For WMoSe4 (P-6m2), the biaxial strain in the (0001) plane is sought at which the effective electron mass equals 0.461 mₑ within 0.010 mₑ. All runs use GLLB-SC in GPAW. Structural relaxation preceded these calculations and was done with PBE+D3(BJ). Calculations are available only at the following settings: -1.2, 0, +1.2 and +2.4 %.

The first run, at 0 %, gives 0.505 mₑ. Since one run cannot show the direction, a second is made at +1.2 % after this high value. It returns 0.548 mₑ. A straight line through the last two runs reaches the target at about -1.2 %. The nearest available setting is -1.2 %, which gives 0.467 mₑ. With that, the result lies within the tolerance, and the search stops after three runs.